Which of 14 crystals of space group P2_1/m has a formation energy of −0.7981 eV/atom, within 0.0500 eV/atom? We answer this by calculating the formation energy of one candidate after another with PBEsol in VASP. The mean atomic mass of each candidate is already known and is listed below.

| candidate | mean atomic mass (u) |
|---|---|
| WMo3 | 118 |
| Si2GeN4 | 26 |
| MnCoB2 | 34 |
| CuAg2Sn | 99 |
| RbClO3 | 34 |
| ZrTaSi2 | 82 |
| TiMoS3 | 48 |
| CdSb2 | 119 |
| Pt2TeS | 137 |
| ZrSi2N4 | 29 |
| TiVSi4 | 35 |
| Sc2InN3 | 41 |
| LiPdPt3 | 140 |
| ZrNb | 92 |

Earlier results for crystals of space group P2_1/m show that those with a higher mean atomic mass mostly have a higher formation energy. This guides the choice of candidates. We start with Sc2InN3, which gives −1.3124 eV/atom. This is below the target, so a crystal with a higher mean atomic mass is next: ZrTaSi2, with 82 u. It gives −0.7370 eV/atom. Being above the target, the result calls for a lower mean atomic mass. The next candidate, TiMoS3 at 48 u, gives −1.1979 eV/atom. No untried candidate has a mean atomic mass in the interval from 48 u to 82 u, which is where the results and the search rule locate the wanted crystal. The search therefore stops here. The nearest result was that of ZrTaSi2, −0.7370 eV/atom.